Which of 11 crystals of space group I4mm has an elastic constant C13 of 146 GPa, within 5 GPa? I calculate the elastic constant C13 with MACE-MPA-0 in MACE, one candidate at a time. Earlier calculations provide the volume per atom for each candidate, as follows.

```json
[
  {"candidate": "Zr2NbCN2", "volume per atom (Å³)": 12.07},
  {"candidate": "ZrTiMoN3", "volume per atom (Å³)": 10.91},
  {"candidate": "CoNiPtSi6", "volume per atom (Å³)": 14.21},
  {"candidate": "Rb6PbO5", "volume per atom (Å³)": 22.46},
  {"candidate": "HfNbVN3", "volume per atom (Å³)": 10.72},
  {"candidate": "Ca4SbPO", "volume per atom (Å³)": 24.51},
  {"candidate": "LaInRh2Sn", "volume per atom (Å³)": 22.92},
  {"candidate": "Zr2HfCN2", "volume per atom (Å³)": 12.23},
  {"candidate": "KLi2CuO2", "volume per atom (Å³)": 13.56},
  {"candidate": "Pt4SiGe3", "volume per atom (Å³)": 15.76},
  {"candidate": "ZrTi5CrN7", "volume per atom (Å³)": 9.97}
]
```

I chose candidates with this in mind: among crystals of space group I4mm, earlier results show that the elastic constant C13 is mostly lower where the volume per atom is larger.

I start with Zr2HfCN2, whose elastic constant C13 comes out at 134 GPa. Since the value is below the target, I choose ZrTiMoN3, whose volume per atom is smaller at 10.91 Å³. Its result is 149 GPa. So this crystal is the one I was looking for, found after two runs.